Determination of the biaxial strain in the (0001) plane that sets the in-plane stress of AlInO3 (R3m)

This search looks for the biaxial strain in the (0001) plane that gives AlInO3 (R3m) an in-plane stress of 7.5 GPa, allowing 0.9 GPa. All runs are done in ABINIT with PBEsol. The available settings are restricted to -2.4, -1.2, +1.2 and +2.4 %.

A first calculation at -1.2 % gives -4.5 GPa.
So far the result is too low. It is known that more stretching needs more tensile stress. The next setting is therefore +1.2 %, and it yields 4.0 GPa.
By a linear estimate through the last two points, the target lies at about +2.2 %. The next run uses +2.4 % and yields 7.5 GPa.
The run at +2.4 % gives 7.5 GPa, which meets the target of 7.5 GPa. The search is complete after three runs.